**The band gap of crystals that contain tantalum and a search for a target value**

We have 10 crystals that contain tantalum to choose from. We want one with a band gap of 1.681 eV, give or take 0.090 eV. Each candidate is calculated in turn with optB88-vdW in VASP. The structures used here come from an earlier relaxation with PBE.

For each candidate we already know the mean atomic mass. The table lists it.

```
candidate  structure  mean atomic mass (u)
TaMo2Si6        C222                 60.15
Ta2O5           Cmmm                 63.13
NaTaO3        P4/mbm                 50.39
TaNbC           P3m1                 95.29
TaNbAg2O6         R3                 58.56
TaSiC2        P6_3mc                 58.26
Ta2Ru2CN3       P3m1                 77.26
Ta2WC3        I4/mmm                 96.96
Na2TaNbO6     P4/mmm                 41.58
Ta2O5         I4/mmm                 63.13
```

Earlier results give us a rule of thumb for crystals that contain tantalum. When the mean atomic mass is higher, the band gap is mostly smaller. This guides which candidate we try.

1. We begin with TaNbAg2O6 and get 2.091 eV.
2. The result is too high. We move to a higher mean atomic mass and take Ta2O5 (I4/mmm) (63.13 u). It gives 1.689 eV.

The search is over after two runs: this crystal is the one we were looking for.